**Finding the pressure that gives Si5Ge3 (Cm) a chosen density**

For Si5Ge3 (Cm), we search for the pressure that brings the density to 3.597 g/cm³, accepting any result within 0.020 g/cm³. All runs use SevenNet-l3i5 in SevenNet 0.13.0. Runs are available at 0, 2, 4, 6 and 8 GPa and at no other settings.

A first calculation at 0 GPa returns 3.444 g/cm³. The value obtained so far is too low. Since pressure raises the density, the next run uses 4 GPa, which gives 3.605 g/cm³.

The result is close enough to the target of 3.597 g/cm³, and no further runs are needed. Interpolation between the runs puts the setting for 3.597 g/cm³ itself at about 3.80 GPa.